We search 13 crystals that contain chromium for a maximum zone-centre phonon frequency without LO shift of 665 cm⁻¹ within 20 cm⁻¹, running MACE-MPA-0 in MACE on one candidate after another.

Earlier calculations give the bulk modulus of each candidate, as listed below.

| candidate | structure | bulk modulus (GPa) |
|---|---|---|
| CrGaO3 | R3c | 204.96 |
| VCrAs2 | P-3m1 | 77.90 |
| Nb2CrSi6 | C222 | 207.46 |
| CrMoB2 | I-4m2 | 311.09 |
| TiCrC2 | P4/mmm | 263.45 |
| Y2CrCoO6 | P-6m2 | 152.38 |
| LiCrAsI | P3m1 | 34.67 |
| Y2MnCrO6 | P-6m2 | 155.87 |
| Ta4NbCr3C4 | Pm | 227.83 |
| TaNbCrC3 | P3m1 | 308.08 |
| Ti3CrW2N6 | P-6 | 259.73 |
| LiCrAsCl | P3m1 | 40.63 |
| MgCr4Te8 | R-3m | 32.19 |

Among crystals that contain chromium, those with a higher bulk modulus mostly have a higher maximum zone-centre phonon frequency without LO shift, according to earlier results. We use this to choose the next candidate.

The search begins with CrMoB2. Its maximum zone-centre phonon frequency without LO shift comes out at 726 cm⁻¹. The result exceeds the target. We move to a lower bulk modulus and take TiCrC2 (263.45 GPa), which yields 550 cm⁻¹. The straight line through the two latest results hits the target near a bulk modulus of 294.58 GPa. TaNbCrC3, at 308.08 GPa, is the nearest remaining choice and returns 635 cm⁻¹. After three runs, the search stops with no hit. The rule that guides it points to a bulk modulus from 308.08 GPa to 311.09 GPa, and the remaining candidates all lie outside that window. TaNbCrC3 comes closest, with 635 cm⁻¹.